## Which of the crystals of space group Pm-3m that contain iodine has the required bulk modulus

Among 11 crystals of space group Pm-3m that contain iodine, we want the one whose bulk modulus lies within 1 GPa of 14 GPa. We calculate the bulk modulus for one candidate at a time with PBEsol, using VASP. The table below lists the volume per atom of each candidate, taken from earlier calculations.

```
candidate	volume per atom (Å³)
Na3LiI4	31.3
CsNa3I4	41.1
Rb4IF3	32.5
Ag3IO	18.8
Na4HI3	30.4
Ca3AsI3	33.2
Li4HI3	23.2
K4I3F	39.3
K4ICl3	34.3
Na4I3F	29.5
CsRb3I4	50.7
```

Earlier results for crystals of space group Pm-3m that contain iodine show that those with a larger volume per atom mostly have a lower bulk modulus. We use this to guide the choice of the next candidate. We start with Ca3AsI3. It gives 33 GPa. That is above the target, so the next candidate should have a larger volume per atom: CsNa3I4, whose volume per atom is 41.1 Å³. It gives 14 GPa. That result is within the tolerance, so this crystal is the one sought.